GaN (wurtzite): finding the strain along [0001] under uniaxial stress that gives a chosen volume per atom

At what strain along [0001] under uniaxial stress does the volume per atom of GaN (wurtzite) reach 11.681 Å³, within 0.010 Å³? Calculations with PET-OMat-S in UPET answer this question. Runs are possible at -1.6, -0.8, 0, +0.8 and +1.6 % and at no other setting.

We begin at 0 %. The result is 11.754 Å³. At this stage the value is too high. Because stretching a crystal usually gives it more volume, the search moves to -1.6 %. The result is 11.625 Å³.

The last two runs define a straight line. It meets the target at roughly -0.91 %, so the next run is at -0.8 %. The value is 11.687 Å³. This meets the target of 11.681 Å³ within the tolerance. The search stops after three runs.